Step by step: setting the entropy at 298 K of Cr (bcc) with the share of Cr replaced by Mo

We look for the share of Cr replaced by Mo at which Cr (bcc) has an entropy at 298 K of 23.12 J/(K·mol of atoms). A result within 0.30 J/(K·mol of atoms) of this counts as a match. All runs use PET-OMAD-S in UPET 0.3.1. It helps to know from the start that runs are possible only at 0, 25, 50, 75 and 100 % and at no setting in between.

To start, we run the calculation at 100 %. It gives 29.04 J/(K·mol of atoms). With 75 %, the next run gives 27.89 J/(K·mol of atoms). We chose this setting because the first run, made at one end of the range, gave a value that was too high, which leaves only the settings on one side. That step helped, but the target is still ahead. We continue in the same direction to 50 %, which gives 25.93 J/(K·mol of atoms). If we draw a straight line through the last two results, it meets the target at roughly 14 %. We take the closest available setting, 25 %, and get 24.53 J/(K·mol of atoms). The value moved toward the target without reaching it. The next run goes further, to 0 %, and gives 23.02 J/(K·mol of atoms). We have reached 23.12 J/(K·mol of atoms) within the tolerance, and the search ends here.